## Finding the biaxial strain in the (001) plane that gives LaMnO3 (Pnma) a prescribed in-plane stress

At what biaxial strain in the (001) plane does the in-plane stress of LaMnO3 (Pnma) come to 2.1 GPa? A result within 0.4 GPa is accepted, and each run is made with r2SCAN in VASP 6.6.1. It is assumed that runs are possible at -1.6, -0.8, +0.8 and +1.6 % and at no other settings.

The first run, at +1.6 %, gives 3.7 GPa.

The next setting is fixed by the observation that more stretching needs more tensile stress. As the present value is too high, the run is made at +0.8 %. It gives 1.9 GPa.

This value is accepted, as it lies within the tolerance of the target.

If the results are interpolated, exactly 2.1 GPa is expected at about +0.889 %.